To identify, among 11 crystals that contain chromium, a crystal with a maximum atomic spin moment of 3.608 μB to within 0.070 μB, PBEsol calculations in VASP are carried out for one candidate after another. Earlier calculations give the volume per atom of each candidate, as listed in the table below.

| candidate | structure | volume per atom (Å³) |
|---|---|---|
| CrNiSb | P-62m | 15.492 |
| SrCr7O12 | Im-3 | 9.819 |
| MnCr2Te4 | C2/m | 22.545 |
| VCrSe2 | P-3m1 | 16.562 |
| Cr2SbTe | P-6m2 | 19.910 |
| ScCrInC | P-6m2 | 14.781 |
| Zr2HfCr | Pmmm | 19.216 |
| CrPb2 | P6_422 | 24.546 |
| TiCrWN3 | P-3m1 | 9.265 |
| Cr2Pd5Pt | I4/mmm | 14.111 |
| KCrBr3 | cubic perovskite | 27.641 |

For crystals that contain chromium, previous results indicate that the maximum atomic spin moment tends to be larger when the volume per atom is larger. This tendency informs which candidate is tried.

1. We begin with SrCr7O12, which gives 2.990 μB.
2. To raise the result, a candidate with a larger volume per atom is needed, and ScCrInC (14.781 Å³) is calculated next, giving 1.428 μB.
3. Contrary to the rule of thumb, ScCrInC has moved away from the target, and so the volume per atom cannot be the only factor. We carry on with the remaining candidates. As the result falls short of the target, the next candidate should have a larger volume per atom. KCrBr3, with 27.641 Å³, yields 3.647 μB.

The result agrees with the target of 3.608 μB to within the tolerance, so this crystal is the one required.